This search asks which biaxial strain in the (110) plane gives Al2RuMo5 (P-4m2) a volume per atom of 15.052 Å³, to within 0.020 Å³. Each step is a SevenNet-0 calculation in SevenNet. We can compute the crystal only at -1.6, -0.8, 0, +0.8 and +1.6 %.

We start at 0 % and obtain 15.273 Å³.

The value so far is too high. Since stretching a crystal usually gives it more volume, the next run moves to -1.6 %, which gives 15.054 Å³.

This result lies close enough to the target of 15.052 Å³, and the search ends after two runs.